**Finding the biaxial strain in the (001) plane at which GeNi2O4 (spinel) reaches a target volume per atom**

For GeNi2O4 (spinel), the biaxial strain in the (001) plane is sought at which the volume per atom comes to 9.776 Å³, with a tolerance of 0.010 Å³. Each run is a PBEsol calculation in VASP. Calculations are available only at -0.75, 0, +0.75 and +1.5 %.

A first calculation at 0 % yields 9.844 Å³. It is known that stretching a crystal usually gives it more volume. Given a result that is too high, the search continued with −0.75 %, which gave 9.773 Å³. This lies within the tolerance, and the search ends after two runs.